# Identification of a crystal with a prescribed Young's modulus among crystals of space group I-4m2

Among 9 crystals of space group I-4m2, the one with a Young's modulus of 34 GPa, within 4 GPa, is sought. The Young's modulus is calculated for one candidate at a time with MACE-MPA-0 in MACE. Values of volume per atom from earlier calculations are given below for all candidates.

```
candidate   volume per atom (Å³)
CaZn2O3                     14.1
GaTlAsP                     25.7
Al3As2P                     22.4
AlGa2SbAs2                  25.4
In2CuBiSe2                  29.7
Cd5Te4Se                    35.4
ZrCoMoSi2                   15.2
LuTaO4                      14.5
TaSi2SbO8                   11.6
```

For crystals of space group I-4m2, a larger volume per atom has been found in earlier results to go mostly with a lower Young's modulus, and the selection was guided accordingly.

The calculation for LuTaO4, chosen as the first candidate, gives 133 GPa. With the result above the target, In2CuBiSe2 is selected next for its larger volume per atom of 29.7 Å³. This yields 40 GPa. As the value exceeds the target, a candidate with a larger volume per atom is chosen, namely Cd5Te4Se (35.4 Å³), which yields 32 GPa. This is within the tolerance of the target, 34 GPa, and this crystal is therefore identified as the one sought. The search ended after three runs.